To find where the maximum zone-centre phonon frequency without LO shift of InI (Cmcm) comes to 106.0 cm⁻¹, within 2.0 cm⁻¹, we vary the pressure and calculate each setting with PET-OMAD-S in UPET. Each candidate setting must come from this list: 0, 1, 2, 3 and 4 GPa.

We start at 0 GPa and obtain 87.9 cm⁻¹. No setting lies past the first one, and that first run gives a value that is too low. The search therefore turns to the remaining side and tries 2 GPa, which produces 106.5 cm⁻¹. This result lies close enough to the target of 106.0 cm⁻¹, and the search ends after two runs.